This search looks for the biaxial strain in the (110) plane at which GaAs (zinc blende) has a maximum zone-centre phonon frequency without LO shift of 349 cm⁻¹, within 1 cm⁻¹. Each run uses Tersoff in LAMMPS 22 Jul 2025. Runs are available only at -2, -1, 0, +1 and +2 %.

The search starts at −2 %. The result is 361 cm⁻¹. The starting setting was the most extreme one available. Its value exceeded the target. Settings on the far side do not exist, so the search moved the other way. With −1 %, the value is 356 cm⁻¹.

A straight line through the last two results meets the target near +0.4 %. The run at 0 % gives 349 cm⁻¹. The target of 349 cm⁻¹ is reached within the tolerance. The search ends here after three runs.